### Selecting from crystals that contain chlorine by band gap

Which of 12 crystals that contain chlorine has a band gap of 3.916 eV, within 0.200 eV? We compute the band gap one candidate at a time with PBE in VASP. All crystal structures had been relaxed with r2SCAN before these calculations. Candidates and their mean atomic mass, known beforehand:

| candidate | structure | mean atomic mass (u) |
|---|---|---|
| Cs2NaInCl6 | Fm-3m | 61.6 |
| LaYCl6 | P-6 | 55.1 |
| BaHfGe2Cl | Cc | 99.3 |
| CdHClO | P6_3mc | 41.2 |
| LaB2ClO4 | P-1 | 32.5 |
| Na3YCl6 | P2_1/c | 37.1 |
| KClO3 | R3m | 24.5 |
| Cs2InAgCl6 | Fm-3m | 70.1 |
| Na3YCl6 | Fm-3m | 37.1 |
| LiCl | rock salt | 21.2 |
| Ag2BrCl | P-4m2 | 82.8 |
| BaClF | P4/nmm | 63.9 |

Earlier results show that, for crystals that contain chlorine, the band gap is mostly smaller when the mean atomic mass is higher. This guides which candidate comes next.

The first candidate is KClO3, with a band gap of 5.124 eV. Above the target, hence Na3YCl6 (P2_1/c) next, whose mean atomic mass of 37.1 u is higher. Result: 5.213 eV. The result for Na3YCl6 (P2_1/c) moved away from the target, against the rule of thumb, so the mean atomic mass is not all that counts. The search continues. Since the value is too high, we pick LaYCl6 with its higher mean atomic mass (55.1 u) and obtain 3.885 eV. This lies close enough to the target of 3.916 eV, which makes this crystal the answer.